This section determines which biaxial strain in the (001) plane brings the density of K2Te3 (Pnma) to 4.13 g/cm³ within 0.01 g/cm³, using PBEsol in VASP 6.6.1. Calculations are available only at 0, +0.75, +1.5 and +2.25 %.

The search starts at 0 %, where the result is 4.19 g/cm³. So far the value is too high. It is known that stretching a crystal usually lowers its density. The next run accordingly used +1.5 % and obtained 4.13 g/cm³. The value falls within the tolerance, which ends the search after two runs.